Using UPET with PET-MAD-S 1.6, we searched for the strain along [001] under uniaxial stress that brought the volume per atom of Nb6AsP5 (Cm) to 16.30 Å³, within a tolerance of 0.01 Å³. Only the settings -1, 0, +1 and +2 % were available for the calculations.

The starting point was 0 %, with a result of 16.24 Å³. It is known that stretching a crystal usually gives it more volume. As the current value was too low, +1 % was tried next and yielded 16.30 Å³. This met the target of 16.30 Å³ within the tolerance, completing the search after two runs.